Among 12 crystals of space group Pm, we look for an effective electron mass of 1.105 mₑ. Anything within 0.040 mₑ will do. The effective electron mass comes from optB88-vdW calculations in SIESTA, done for one candidate after another.

From earlier calculations, we have the following values of band gap.

```
candidate   band gap (eV)
MgZn2CdO4             0.9
Al2GaInN4             1.7
Zn2CdSnO4             1.2
KLaHfTiO6             2.2
YGaIn2N4              0.6
Bi2TeSeS              0.4
ZrTiSe3S3             0.4
Si3Ge3N8              3.0
Zn2CdGeO4             1.8
Pb2SeSO6              2.8
Bi4Te3Se2S            0.6
Al2GaInP4             1.5
```

For crystals of space group Pm, past results show a trend. When the band gap is larger, the effective electron mass is mostly larger as well. We let this guide the search. Candidate one is Zn2CdSnO4, with a result of 0.828 mₑ. Since the value is too low, a crystal with a larger band gap is chosen next. This is Zn2CdGeO4, with 1.8 eV, and it gives 1.080 mₑ. This is close enough. Zn2CdGeO4, with 1.080 mₑ, meets the target. We needed two runs.